The task: among 10 crystals that contain tungsten, find one with a formation energy of -0.5113 eV/atom, within 0.0200 eV/atom. Each candidate takes an LDA calculation in GPAW, run one after another. Here are the candidates with their known mean atomic mass:

| candidate | mean atomic mass (u) |
|---|---|
| WSiGe (Cm) | 94.9 |
| TaNbWC3 (P3m1) | 82.3 |
| TaWMoAsP2 (Cm) | 99.6 |
| ReWMoO9 (P3m1) | 50.8 |
| WP2 (Cmc2_1) | 81.9 |
| W2MoSi6 (C222) | 70.2 |
| TiVWC (P6_3mc) | 73.7 |
| NbW3 (P4/mmm) | 161.1 |
| FeW3 (R-3m) | 151.8 |
| WMoSi4 (Cmmm) | 65.4 |

We can use a trend from earlier results: in crystals that contain tungsten, a higher mean atomic mass usually comes with a higher formation energy.

First comes TiVWC: -0.1626 eV/atom. Since the value is too high, the next candidate has a lower mean atomic mass: ReWMoO9 with 50.8 u, giving -2.2893 eV/atom. Fitting a straight line to the last two points suggests a mean atomic mass of about 69.9 u. The candidate closest to that is W2MoSi6 (70.2 u): -0.4269 eV/atom. A linear estimate from the last two results points to a mean atomic mass near 69.3 u. The closest remaining candidate is WMoSi4, at 65.4 u, which gives -0.5034 eV/atom. That is close enough to the target of -0.5113 eV/atom, so this crystal is the answer.